The question addressed here is which biaxial strain in the (0001) plane brings the volume per atom of BaReO3 (P6_3mc) to 15.629 Å³, to within 0.050 Å³, and it is answered by a series of PET-OMAD-S calculations with UPET 0.3.1. Within the present set of calculations, the setting can take only the values -2, -1, 0, +1 and +2 %, and values in between are not accessible.

At 0 %, the starting point of the search, the result is 15.083 Å³. As the current result is too low and stretching a crystal usually gives it more volume, the search continues on the side this indicates, with +2 %. That run gives 15.599 Å³. With this value inside the tolerance, the search is complete after two runs.